### Searching crystals that contain gallium for a chosen minimum direct gap

Which of these 14 crystals that contain gallium reaches a minimum direct gap of 4.2 eV? A miss of up to 0.2 eV is allowed. We compute the minimum direct gap of one candidate after another, using mBJ in VASP 6.6.1. Structural relaxation was done first, with PBEsol, not with the method used for the values here.

For each candidate we already have the mean atomic mass:

| candidate | mean atomic mass (u) |
|---|---|
| GaIn3N4 (P3m1) | 58.8 |
| SrGa2O4 (Cc) | 41.6 |
| GaInO3 (R32) | 46.5 |
| GaInP2 (R3m) | 61.6 |
| GaInCu2O4 (C2/m) | 47.0 |
| Lu2GaInO6 (P-3m1) | 63.0 |
| AlGa2N3 (P6_3mc) | 34.7 |
| GaIn3Sb3As (Cm) | 106.8 |
| Al3Ga4As7 (C2) | 63.2 |
| Sc3Ga3WO12 (R3) | 37.9 |
| GaPO4 (C222_1) | 27.4 |
| Sc2Al3GaN6 (Cm) | 27.1 |
| ScGaCu2O4 (P-3m1) | 38.2 |
| Al2GaSb2P (P3m1) | 66.4 |

We use a rule from earlier results for crystals that contain gallium. A higher mean atomic mass usually comes with a smaller minimum direct gap. This guides the choice.

1. GaIn3Sb3As comes first. Its minimum direct gap is 0.4 eV.
2. A lower mean atomic mass should bring the value up. So we try Al2GaSb2P, at 66.4 u. The result is 0.8 eV.
3. This is below the target. Next comes GaPO4, whose mean atomic mass is lower: 27.4 u. It gives 7.6 eV.
4. Drawing a straight line through the last two results suggests a mean atomic mass of about 46.9 u. Next is GaInCu2O4, which comes nearest with 47.0 u. It returns 1.1 eV.
5. The last two results, joined by a straight line, point to a mean atomic mass of roughly 37.7 u. Next: Sc3Ga3WO12 (37.9 u), result 4.3 eV.

The search ends here. This crystal is the one.